At which pressure does Hf2SeS3 (P3m1) reach a band gap of 0.38 eV, within 0.02 eV? This is answered with PBE+D3(BJ) calculations in VASP. Only the settings 0, 2, 4 and 8 GPa are available for calculation.

Run 1 is at 4 GPa and gives 0.28 eV. The result is below the target. A second run at 0 GPa is needed to find the direction. It gives 0.48 eV. A linear estimate from the last two runs places the target near 2.0 GPa. The run at 2 GPa, the nearest available setting, gives 0.38 eV. The target is met within the tolerance. The search ends with this run.